Among 12 crystals that contain lithium, I wanted one with a maximum zone-centre phonon frequency without LO shift of 872.7 cm⁻¹, to within 20.0 cm⁻¹. The maximum zone-centre phonon frequency without LO shift was calculated with PBEsol in the unnamed code for one candidate at a time.

For each candidate, the bulk modulus from earlier calculations is as follows.

| candidate | structure | bulk modulus (GPa) |
|---|---|---|
| Li2ZnSiSe2S2 | C2 | 45.8 |
| Li2TaNbO6 | P4/m | 155.4 |
| Ba2LiRuO6 | Fm-3m | 96.9 |
| LiNbF3 | P6_3/mmc | 52.3 |
| Li2HCl | R-3m | 33.0 |
| NaLiAl2O4 | C2/m | 142.9 |
| LiGaSe2 | I-42d | 38.6 |
| NaLiGa2Se4 | C222_1 | 25.8 |
| Li2NbSbO6 | R-3 | 148.1 |
| Na2LiCuTe2 | P-6m2 | 29.1 |
| Li2MgSiSe3S | Cm | 39.5 |
| Li2NbSbO6 | P4/m | 154.2 |

I chose the next candidate using a trend from earlier results for crystals that contain lithium: where the bulk modulus is higher, the maximum zone-centre phonon frequency without LO shift is mostly higher as well.

1. The first candidate is Ba2LiRuO6, and its maximum zone-centre phonon frequency without LO shift comes out as 714.2 cm⁻¹.
2. Since the result is below the target, I picked NaLiAl2O4, with a higher bulk modulus of 142.9 GPa. Its result is 687.5 cm⁻¹.
3. NaLiAl2O4 did not follow the rule of thumb and moved away from the target, so bulk modulus alone does not decide it. The search goes on. To bring the value up I chose Li2TaNbO6, with a higher bulk modulus (155.4 GPa). It gives 876.7 cm⁻¹.

This crystal is the match, and the search is finished after three runs.